The question here is which of 9 crystals of space group Imm2 has a maximum zone-centre phonon frequency without LO shift of 2383.00 cm⁻¹, to within 40.00 cm⁻¹. I calculated the maximum zone-centre phonon frequency without LO shift of the candidates one after another with MACE-MPA-0+D3(BJ), using MACE 0.3.16.

Earlier calculations provide the volume per atom for each of the candidates. These values are collected in the table below.

| candidate | volume per atom (Å³) |
|---|---|
| LaSc3Se6 | 25.130 |
| LiNO2 | 10.275 |
| Mg2ZnCd2S5 | 22.867 |
| LuGaO3 | 11.179 |
| Al3As2P | 21.832 |
| Ga3SbAs2 | 24.629 |
| Si2SnCO8 | 10.357 |
| Al2SeS2 | 22.199 |
| Li2Bi2SO3 | 18.380 |

For crystals of space group Imm2, previous results indicate that the maximum zone-centre phonon frequency without LO shift is mostly lower when the volume per atom is larger. This guided my selection.

The search opened with Al3As2P, which yielded 406.09 cm⁻¹.

With the result too low, I selected Si2SnCO8, which has a smaller volume per atom of 10.357 Å³. It yielded 2388.03 cm⁻¹.

This matches the target of 2383.00 cm⁻¹ within the tolerance, so the search ended here after two runs.